Among 9 elemental crystals, one is wanted with a basal-plane product of resistivity and mean free path of 8.15 ×10⁻¹⁶ Ω m², give or take 0.40 ×10⁻¹⁶ Ω m². The basal-plane product of resistivity and mean free path comes from PBEsol calculations in GPAW, run for one candidate at a time. Earlier calculations already give the volume per atom for every candidate, as listed here.

```
candidate  structure  volume per atom (Å³)
Cd          P6_3/mmc                  20.6
Li               bcc                  20.4
Hf               hcp                  21.7
Ru               hcp                  13.3
Ta               bcc                  17.7
Nb               bcc                  17.5
Ir          P4_2/mnm                  14.3
Sc               hcp                  23.6
Os               hcp                  13.8
```

The choice here is guided by earlier results for elemental crystals, where a larger volume per atom has mostly come with a larger basal-plane product of resistivity and mean free path.

1. The first candidate is Nb, and its basal-plane product of resistivity and mean free path comes out as 3.79 ×10⁻¹⁶ Ω m².
2. To bring the value up, a crystal with a larger volume per atom is needed. Hf, with a volume per atom of 21.7 Å³, gives 14.99 ×10⁻¹⁶ Ω m².
3. Since the result is above the target, a crystal with a smaller volume per atom comes next. Li, at 20.4 Å³, gives 9.36 ×10⁻¹⁶ Ω m².
4. That is too high, so the next candidate has a smaller volume per atom: Ta, with 17.7 Å³. It gives 4.13 ×10⁻¹⁶ Ω m².

Here the search comes to an end. Going by the rule that guided it and the results in hand, the crystal being sought would have a volume per atom between 17.7 Å³ and 20.4 Å³. None of the candidates still untried falls there. For reference, the closest result was 9.36 ×10⁻¹⁶ Ω m², obtained for Li.